Which of the crystals that contain platinum comes closest to the target elastic constant C12

We have been working through 15 crystals that contain platinum to find one with an elastic constant C12 of 105 GPa, within 4 GPa, by calculating the elastic constant C12 of each candidate in turn with SevenNet-0 in SevenNet.

Earlier calculations have already given the volume per atom for every candidate, and these values are collected in the following table.

| candidate | volume per atom (Å³) |
|---|---|
| SrPt6B2 (P6/mmm) | 17.3 |
| Al2CoPtRu2 (P4mm) | 13.5 |
| Zn3Pt2 (P6_3/mmc) | 17.6 |
| TaMnAlPt (F-43m) | 14.7 |
| ZnPtSe2 (P-3m1) | 19.3 |
| Fe5CoCuPt (P4/mmm) | 12.4 |
| Ni2PtSi6 (P-3m1) | 14.2 |
| Pt8Bi2Te (P4/mmm) | 18.8 |
| FeNi3Pd3Pt (P-4m2) | 13.4 |
| Fe2NiPt (R-3m) | 13.0 |
| HfCoPtSi2 (I-4m2) | 14.8 |
| AlCuPt (P3m1) | 14.3 |
| CoPtSi (half-Heusler) | 14.1 |
| Zn2PdPt (P4/mmm) | 14.6 |
| Al6NiCuPt2 (P3m1) | 15.4 |

The selection was guided by the trend seen earlier for crystals that contain platinum, in which a larger volume per atom mostly comes with a lower elastic constant C12.

1. We began with HfCoPtSi2 and obtained an elastic constant C12 of 198 GPa.
2. This is too high, so we turned next to a crystal with a larger volume per atom, namely ZnPtSe2, whose volume per atom is 19.3 Å³. It gave 105 GPa.

That matches the target of 105 GPa, and the search was complete.